For 11 crystals that contain silicon, the band gap is not yet known. The crystal that reaches 1.406 eV, within 0.050 eV, is located by calculating the candidates successively with rSCAN in GPAW 26.7.0. All structures used here were first relaxed with r2SCAN. As a guide, the table below gives the mean atomic mass, which is known for every candidate:

| candidate | mean atomic mass (u) |
|---|---|
| CoNiPt2Si2 (R3m) | 93.99 |
| Ti2SiGe (Pmn2_1) | 49.11 |
| Si7Ge (Amm2) | 33.65 |
| SiC (P6_3mc) | 20.05 |
| SiGe7 (Cm) | 67.06 |
| Si7Ge (Pm) | 33.65 |
| HfWSi2Ge2 (C2) | 93.96 |
| HfTi3Si2Ge2 (Pmmm) | 65.44 |
| Cu4SiGeTe6 (Cm) | 93.37 |
| TiSiC2 (P3m1) | 24.99 |
| Si4GeSn (P3m1) | 50.61 |

Among crystals that contain silicon, a higher mean atomic mass has generally gone together with a smaller band gap in earlier results, and the search makes use of this.

1. The search begins with CoNiPt2Si2. Its band gap is calculated to be 0.000 eV.
2. Being too low, this result points to a crystal with a lower mean atomic mass. The choice falls on Ti2SiGe (49.11 u), which yields 0.000 eV.
3. This is too low, so a crystal with a lower mean atomic mass is taken next: SiC, whose mean atomic mass is 20.05 u. It gives 2.624 eV.
4. As the result exceeds the target, the next candidate should have a higher mean atomic mass. Si7Ge (Amm2), with 33.65 u, gives 0.701 eV.
5. The last two results, joined by a straight line, suggest a mean atomic mass of about 28.66 u. Among the candidates not yet calculated, TiSiC2 (24.99 u) is closest. It gives 1.372 eV.

This crystal is the one sought, and the search concludes after five runs.